Picking a crystal by mean nearest-neighbour distance from crystals of space group Cm

Among 8 crystals of space group Cm, I want the one whose mean nearest-neighbour distance comes to 2.45 Å within 0.02 Å. The mean nearest-neighbour distance is calculated with PBE in VASP 6.6.1, candidate by candidate.

The mean atomic mass of each candidate, known before the search:

| candidate | mean atomic mass (u) |
|---|---|
| AlGa3Sb2As2 | 78.7 |
| AlGa2InP4 | 50.6 |
| GaIn4As2P3 | 77.2 |
| SbAs3Te5Se | 106.3 |
| AlGaIn4As5P | 80.1 |
| Y2ScNbO7 | 38.9 |
| ZnSn5O6 | 62.9 |
| Zn2Cd2HgSe4S | 90.4 |

My choice follows earlier results for crystals of space group Cm, in which a higher mean atomic mass mostly came with a larger mean nearest-neighbour distance.

The first crystal I calculate is AlGaIn4As5P, with a mean nearest-neighbour distance of 2.56 Å. That is above the target. I move to a lower mean atomic mass and take GaIn4As2P3 (77.2 u), which gives 2.54 Å. Above target, so I go to ZnSn5O6, with a lower mean atomic mass of 62.9 u, and get 2.15 Å. Stopping the search. The rule I followed, together with the results so far, points to a mean atomic mass between 62.9 u and 77.2 u for the crystal I am after. I have no untried candidate in that window. Of everything I computed, GaIn4As2P3 came closest, at 2.54 Å.